**The biaxial strain in the (001) plane at which Si3CO8 (C2) attains a prescribed strain normal to the plane**

Calculations with PBEsol, carried out in GPAW, are used to find the biaxial strain in the (001) plane at which Si3CO8 (C2) has a strain normal to the plane of -0.097 %, to within 0.030 %. At settings other than -1.5, -0.75, +0.75 and +1.5 %, no runs could be done.

Starting at -1.5 %, one obtains 0.377 %. It is known that a crystal that is stretched in a plane usually gets thinner across it. With the current value too high, the search therefore moves to -0.75 %, where the result is 0.187 %.

A straight line fitted through the two latest points meets the target near +0.37 %. The closest setting available, +0.75 %, yields -0.115 %. At +0.75 % the value is -0.115 %, which satisfies the target. In all, three runs were required.